Using MEAM in LAMMPS, we search for the biaxial strain in the (001) plane at which MnFeCo3Ni3 (P-4m2) has a mean nearest-neighbour distance of 2.447 Å, to within 0.003 Å. Calculations are available only at -3, -2, -1 and 0 %.

At 0 %, the first calculation yields 2.509 Å. The value so far is too high. Since stretching a crystal usually moves its atoms apart, the next run used −2 %, which gave 2.471 Å.

The linear estimate from the last two runs places the target near −3.3 %. We run at −3 %, the closest available setting, and obtain 2.446 Å. With this, the search for 2.447 Å is complete after three runs.